## Searching crystals of space group P3m1 that contain bismuth for a target maximum atomic spin moment

We look for a maximum atomic spin moment of 1.8 μB, within 0.1 μB, among 9 crystals of space group P3m1 that contain bismuth. One crystal is calculated at a time. The method is PBE, and the program is VASP 6.6.1.

The following values of the volume per atom were calculated earlier. There is one per candidate.

```
candidate    volume per atom (Å³)
ScNi6Bi2                    14.87
CaFe6Bi2                    16.78
Co7Ag2Sn2Bi                 14.59
InCoAu2Bi                   22.43
AlCo2Ag2Bi                  18.53
MnRhBiAs                    19.96
YbMnCrBi2                   26.73
FeRhBiAs                    18.45
LaTiBi2O6                   14.78
```

Earlier results for crystals of space group P3m1 that contain bismuth show a trend. Those with a larger volume per atom mostly have a larger maximum atomic spin moment. This trend guides the choice of candidates.

1. First, MnRhBiAs is calculated. It gives 3.7 μB.
2. The value exceeds the target. The search moves to a smaller volume per atom. Co7Ag2Sn2Bi has 14.59 Å³ and gives 1.7 μB.

This crystal reaches 1.8 μB within the tolerance. The search stops here.